Among 13 crystals of four elements, the aim is to find a crystal with an elastic constant C44 of 12.25 GPa, within 2.00 GPa. Each candidate is calculated in turn, using MACE-MPA-0 in MACE 0.3.16.

Each candidate's volume per atom has been calculated before, and the table below summarizes these results.

| candidate | structure | volume per atom (Å³) |
|---|---|---|
| Ga2B2Sb3P | R3m | 21.46 |
| Li4HgRh2Pb | R3m | 16.30 |
| Ba2ZrHfAs4 | P4mm | 31.40 |
| TiTa2Co8W | P3m1 | 12.50 |
| MgTiB2O6 | R-3 | 9.44 |
| B4As2PN | R3m | 11.52 |
| Ni3Sn2IN | R3m | 17.38 |
| Mn3Al5Cu3Hg | P4mm | 13.74 |
| ZnCu2SnO4 | I-4 | 13.24 |
| InCuSnBi | P3m1 | 26.38 |
| La2FeBiO6 | P-6m2 | 16.44 |
| ZrHf2Ti2N5 | R-3m | 10.97 |
| ScGa2BiO6 | R3 | 11.84 |

Earlier results for crystals of four elements indicate that a larger volume per atom mostly goes with a lower elastic constant C44, and the workflow uses this to choose among the candidates. Beginning with Mn3Al5Cu3Hg, the workflow obtains an elastic constant C44 of 69.70 GPa. With the last result too high, InCuSnBi is chosen next for its larger volume per atom of 26.38 Å³. Its calculation gives 16.31 GPa. This is too high, so the next candidate should have a larger volume per atom. The choice is Ba2ZrHfAs4, whose volume per atom is 31.40 Å³, and it gives 8.89 GPa. The search finishes without success after three runs. The computed values, read together with the selection rule, narrow the expected volume per atom to the range from 26.38 Å³ to 31.40 Å³, and no candidate that has not yet been run lies within it. The closest of the completed calculations was for Ba2ZrHfAs4, which gave 8.89 GPa.